Selecting from films that contain carbon by electron affinity

We search 8 films that contain carbon for an electron affinity of 1.6 eV, within 0.1 eV, with one r2SCAN+rVV10 calculation in the unnamed plane-wave code per candidate. The band gap of each candidate, known from earlier calculations, is listed below.

| candidate | crystal structure | film | band gap (eV) |
|---|---|---|---|
| Si3PbC4(11-20) | P3m1 | 6.5 Å | 0.5 |
| WSiC2(11-20) | P3m1 | 4.6 Å | 0.3 |
| K2PtC2(11-20) | P-3m1 | 10.4 Å | 0.7 |
| KCSN(010) | Pbcm | 13.1 Å | 4.6 |
| MgCN2(11-20) | P6_3/mmc | 6.5 Å | 3.8 |
| SiC2(11-20) | P3m1 | 5.9 Å | 0.6 |
| SiGe2Pb3C6(10-10) | P31m | 5.2 Å | 0.2 |
| Si5C(100) | I-4m2 | 3.6 Å, H-capped | 1.1 |

The choice uses the trend found earlier for films that contain carbon: a larger band gap mostly comes with a smaller electron affinity.

We start with SiGe2Pb3C6(10-10), whose electron affinity comes out as 4.5 eV.

A larger band gap should lower the result, so MgCN2(11-20) (3.8 eV) is calculated next, giving 1.8 eV.

A straight line through the last two results puts the target at a band gap of about 4.1 eV. Of those left, KCSN(010) (4.6 eV) comes nearest and gives 1.6 eV.

The search therefore ends here, with this crystal as the one sought.